The task is to find, among 10 crystals that contain bromine, one whose volume per atom is 21.3 Å³ within 0.8 Å³. Candidates are calculated one by one with PET-OMAD-S, using UPET.

The table below lists the mean atomic mass of each candidate, which is already known.

| candidate | structure | mean atomic mass (u) |
|---|---|---|
| CuBr | wurtzite | 71.7 |
| CsBrO3 | R3m | 52.2 |
| CsRbPbI5Br | Imm2 | 126.7 |
| Zn2Hg2As2BrCl | P3m1 | 99.6 |
| ZnHgAsBr | R3m | 105.2 |
| Tl2IBr | P4/mmm | 153.9 |
| LuBr2 | fluorite | 111.6 |
| Cs3RbBr4 | Pm-3m | 100.5 |
| RbSnBr3 | cubic perovskite | 88.8 |
| NaCuBr2 | R-3m | 61.6 |

Among crystals that contain bromine, a higher mean atomic mass has mostly gone together with a larger volume per atom in earlier results, and the search makes use of this. We begin with LuBr2, which gives 26.1 Å³. This is too high, so a crystal with a lower mean atomic mass comes next: Cs3RbBr4, with 100.5 u. It gives 45.1 Å³. Contrary to the rule of thumb, Cs3RbBr4 lies further from the target than the previous candidate. The mean atomic mass alone does not decide the outcome, and the search goes on. Since the value exceeds the target, the search moves to CsBrO3, whose mean atomic mass of 52.2 u is lower. Its result is 19.7 Å³. A straight line through the last two results puts the target at a mean atomic mass of about 55.2 u. Of the crystals left, NaCuBr2 comes nearest, at 61.6 u, and gives 21.6 Å³. The crystal sought is therefore this one, found within the tolerance of the target after four runs.